Goal: an effective electron mass of 0.347 mₑ (tolerance 0.040 mₑ) among 10 crystals of space group C2. Method: PBEsol in SIESTA 5.4.2, one candidate per run.

For each candidate, the band gap from earlier calculations is as follows.

\begin{tabular}{lr}
\hline
candidate & band gap (eV) \\
\hline
Zn2Ga3InTe8 & 1.0 \\
HfSi2Ge3N8 & 1.7 \\
ZrHf2Si2SnO12 & 3.6 \\
Si3GeO8 & 4.7 \\
MgSi2GeO7 & 3.7 \\
BaTi2O5 & 2.1 \\
Zn2GaIn3Te8 & 0.9 \\
ZnIn4CdSe8 & 0.9 \\
Mg4Hg2Te4SeS & 1.1 \\
MgHfSi2O7 & 4.8 \\
\hline
\end{tabular}

Earlier results for crystals of space group C2 link the two properties: a larger band gap mostly means a larger effective electron mass. I pick the candidate accordingly.

I began with ZnIn4CdSe8, whose effective electron mass I calculated as 0.096 mₑ.

Since the value falls short of the target, I took HfSi2Ge3N8, whose band gap is larger at 1.7 eV. The result was 0.349 mₑ.

This crystal is the one I was looking for.